The mean nearest-neighbour distance of TaB2 (P6/mmm) was calculated with VASP 6.6.1 at the PBE level for several values of the biaxial strain in the (0001) plane, until a value of 1.999 Å was reached within 0.001 Å. No runs are possible at settings other than -0.75, 0, +0.75 and +1.5 %.

The first calculation, performed at 0 %, yielded 2.008 Å. The value obtained so far was too high. Since stretching a crystal usually moves its atoms apart, the search moved to −0.75 %, which gave 1.998 Å. With this value, the target is reproduced within the tolerance, and the search was terminated.